To find the strain along [111] under uniaxial stress that brings the density of WO3 (ReO3 type) to 7.102 g/cm³ within 0.006 g/cm³, a series of PET-MAD-S 1.6 calculations was run in UPET. Calculations are, however, available only at -3, -1.5, 0, +1.5 and +3 %, so the answer must be drawn from these settings alone.

We begin at 0 %, which gives 7.040 g/cm³.

Because stretching a crystal usually lowers its density, a value that is too low indicates which side of the range to explore. The next run, at -3 %, yields 7.100 g/cm³. This agrees with the target of 7.102 g/cm³ to within the tolerance, and the search ends after two runs.